# Which biaxial strain in the (0001) plane yields the wanted density for LiTaO3 (R3c)

Task: find the biaxial strain in the (0001) plane at which the density of LiTaO3 (R3c) reaches 7.57 g/cm³, within 0.02 g/cm³. Calculations with PBEsol in the unnamed plane-wave code answer this. At -1.2, 0, +1.2 and +2.4 % a run is possible, and at no other setting.

Run one: +1.2 %, giving 7.34 g/cm³. So far the result is too low, and stretching a crystal usually lowers its density. That points to -1.2 %, which gives 7.58 g/cm³. Close enough to 7.57 g/cm³. The search stops after two runs. For exactly 7.57 g/cm³, interpolation between runs gives about -1.10 %.